Among 8 crystals that contain boron, we seek one whose band gap is 0.68 eV, within 0.03 eV. Calculations with rev-vdW-DF2 in Quantum ESPRESSO check the candidates one at a time.

Earlier calculations supply one number per candidate: its formation energy. The table gives these numbers.

| candidate | formation energy (eV/atom) |
|---|---|
| AlB5P3N3 (P3m1) | -0.0177 |
| InB2N3 (Cmcm) | -0.4118 |
| AlB3PN3 (P-6m2) | 1.3743 |
| YAl3B2N6 (Cm) | -0.9898 |
| B2SbN3 (C2/m) | -0.4288 |
| AlB2As3 (Fmm2) | 0.4316 |
| AlBAs2 (Pmma) | 0.3725 |
| Al3B3AsN5 (P3m1) | -0.2702 |

A rule of thumb guides the next pick. In earlier results for crystals that contain boron, those with a higher formation energy mostly have a smaller band gap. We start with AlB3PN3. The result is 0.37 eV. To bring the value up, we need a lower formation energy. AlB2As3 has 0.4316 eV/atom and gives 0.00 eV. The result for AlB2As3 moved away from the target, against the rule of thumb. So the formation energy is not all that counts. The search goes on. To bring the value up, we need a lower formation energy. YAl3B2N6 has -0.9898 eV/atom and gives 0.96 eV. Draw a straight line through the last two points. It reaches the target at a formation energy of roughly -0.5752 eV/atom. B2SbN3, at -0.4288 eV/atom, is the closest match left. It gives 0.69 eV. That matches the target of 0.68 eV. The search ends here, after four runs.